A crystal with a chosen phonon-limited resistivity at 300 K from among crystals of two elements

Which of 10 crystals of two elements has a phonon-limited resistivity at 300 K of 64.23 μΩ cm, within 0.70 μΩ cm? We calculate the phonon-limited resistivity at 300 K one candidate at a time with PBEsol in the unnamed code.

The table below lists the Drude plasma energy for every candidate, taken from earlier calculations.

| candidate | structure | Drude plasma energy (eV) |
|---|---|---|
| LaCu5 | P6/mmm | 4.939 |
| LaMg2 | cubic Laves | 3.512 |
| TaB2 | P6/mmm | 9.227 |
| V2W | I4/mmm | 7.291 |
| CdAg2 | R-3m | 8.133 |
| ZrAg | P4/nmm | 4.591 |
| TaW | P4/mmm | 7.013 |
| AuPt3 | I4/mmm | 5.941 |
| Al3Cu | I4/mmm | 10.437 |
| TaMo3 | P4/mmm | 7.790 |

In earlier results for crystals of two elements, candidates with a higher Drude plasma energy were mostly those with a lower phonon-limited resistivity at 300 K. This informs which one we try next.

1. Starting with ZrAg, we obtain a phonon-limited resistivity at 300 K of 14.66 μΩ cm.
2. Since the value falls short, we try LaMg2, whose Drude plasma energy is lower at 3.512 eV. It gives 63.89 μΩ cm.

With this result the crystal meets the target of 64.23 μΩ cm, and we stop after two runs.